The aim is to find the biaxial strain in the (001) plane at which the density of Si3Ge2C3 (Cmm2) reaches 4.125 g/cm³, within 0.008 g/cm³. This is determined by a series of PBE calculations in GPAW 26.7.0. Calculations are available only at the following settings: -1.5, -0.75, 0, +0.75 and +1.5 %.

The initial setting is 0 %. This gives 4.044 g/cm³. The result up to this point is too low. Given that stretching a crystal usually lowers its density, the setting −1.5 % is examined next. It gives 4.123 g/cm³. The result lies within the tolerance, so the search is concluded.